Among 10 crystals of two elements, I want one whose elastic constant C12 is 59.1 GPa, within 5.0 GPa. I run LDA in CP2K, one candidate after another.

From previous calculations, the candidates have the following mean nearest-neighbour distances:

| candidate | structure | mean nearest-neighbour distance (Å) |
|---|---|---|
| NiSe | zinc blende | 2.251 |
| ZnS | wurtzite | 2.299 |
| SnC | wurtzite | 2.143 |
| K2Te | antifluorite | 3.447 |
| AlN | zinc blende | 1.876 |
| BN | zinc blende | 1.552 |
| ZnSe | zinc blende | 2.420 |
| CaPb3 | Cu3Au type | 3.376 |
| GaN | zinc blende | 1.939 |
| GeSn | zinc blende | 2.606 |

Previous results for crystals of two elements link mean nearest-neighbour distance and elastic constant C12. Those with a larger mean nearest-neighbour distance mostly have a lower elastic constant C12, and I choose on that basis.

I begin with CaPb3 and get an elastic constant C12 of 37.9 GPa. Below target. The next choice is GeSn, with a smaller mean nearest-neighbour distance of 2.606 Å, giving 37.7 GPa. GeSn went the wrong way, contrary to the rule of thumb. The mean nearest-neighbour distance does not decide everything. The search goes on. Since the last value falls short of the target, a candidate with a smaller mean nearest-neighbour distance is chosen. ZnSe (2.420 Å) gives 58.5 GPa. That is the crystal sought. I needed three runs to find it.